**Search among crystals of space group P3m1 that contain nitrogen for a target maximum zone-centre phonon frequency without LO shift**

Which of 12 crystals of space group P3m1 that contain nitrogen has a maximum zone-centre phonon frequency without LO shift of 752 cm⁻¹, within 10 cm⁻¹? The maximum zone-centre phonon frequency without LO shift is calculated with PET-OMat-S in UPET, one candidate at a time.

Before starting, the mean atomic mass of each crystal is available, as follows.

```
candidate   mean atomic mass (u)
Y3Sc2BN6                    37.6
HfNb2CN2                    67.4
AlGaIn4N6                   53.3
Sc3Al2GaN6                  28.5
NbAl2Mo3N6                  43.2
Al8P3N5                     23.7
Al3AsPN                     33.5
In3AsPN                     77.4
Ti4WCN4                     44.3
Ga3AsPN                     54.8
HfTiNbN3                    60.2
ZrHfN2                      74.4
```

Guide for the search: among crystals of space group P3m1 that contain nitrogen, the mean atomic mass and the maximum zone-centre phonon frequency without LO shift have mostly moved in opposite directions in earlier results, a higher mean atomic mass going with a lower maximum zone-centre phonon frequency without LO shift.

Run 1: Y3Sc2BN6, with a maximum zone-centre phonon frequency without LO shift of 646 cm⁻¹. Since the last result is too low, tried Sc3Al2GaN6 (a lower mean atomic mass, 28.5 u) and got 754 cm⁻¹. Match found: this is the crystal that was looked for. Search closed.